Target: a density of 5.96 g/cm³, within 0.20 g/cm³. Candidates: 12 crystals that contain cobalt. Each is calculated in turn with PBE in Quantum ESPRESSO 7.5.

The table lists the known mean atomic mass of each candidate.

| candidate | structure | mean atomic mass (u) |
|---|---|---|
| TiCo6Mo | P-6m2 | 62.2 |
| VCoRuSi6 | P3m1 | 42.2 |
| Co2Ge | P6_3/mmc | 63.5 |
| TiAlCoNi | P4mm | 48.1 |
| Co7Ir3 | P3m1 | 98.9 |
| La2MnCoSi2 | P-4m2 | 74.6 |
| Fe6Co | C2/m | 56.3 |
| Al2FeCo3 | P-3m1 | 47.8 |
| Co6Pd | C2/m | 65.7 |
| Ba2MnCoO6 | P4/mmm | 48.5 |
| V3Co4MoSi4 | P-43m | 49.7 |
| MgZnCd2Co2O6 | Cm | 44.0 |

Earlier results for crystals that contain cobalt show a trend. Those with a higher mean atomic mass mostly have a higher density. This guides the choice of candidates.

1. Run 1: VCoRuSi6. Result: 4.88 g/cm³.
2. Too low. The next pick is V3Co4MoSi4, whose mean atomic mass is higher, at 49.7 u. It gives 6.12 g/cm³.

This crystal is the one sought. The search ends after two runs.